Task: among 9 crystals that contain gallium, find one with an elastic constant C12 of 101.56 GPa, within 4.00 GPa. Method: MACE-MPA-0. Program: MACE. One candidate per run. Known values of volume per atom from earlier calculations are given in the table for each candidate.

| candidate | structure | volume per atom (Å³) |
|---|---|---|
| GaCuO2 | P4/mmm | 10.47 |
| Al2GaIn4As7 | R3m | 26.93 |
| Al3Ga2BN6 | P3m1 | 10.24 |
| MnGaNi2 | Heusler | 12.31 |
| Y4GaN5 | R-3m | 13.74 |
| La2YGaO6 | R-3 | 13.91 |
| Sr2GaAgO4 | P4/mmm | 15.94 |
| GaInFe2O6 | P-3m1 | 11.72 |
| Ga3InAs4 | P-43m | 25.28 |

Earlier data on crystals that contain gallium: volume per atom and elastic constant C12 mostly move in opposite directions. So a larger volume per atom points to a lower elastic constant C12. This guides the selection.

MnGaNi2 is calculated first. The elastic constant C12 is 155.14 GPa.

This is too high. The next choice is Sr2GaAgO4, whose volume per atom is larger, at 15.94 Å³. It gives 54.41 GPa.

A straight line through the last two results puts the target at a volume per atom of about 14.24 Å³. Closest among those left is La2YGaO6 (13.91 Å³), which gives 103.21 GPa.

This is the crystal we were looking for. No further candidate is needed.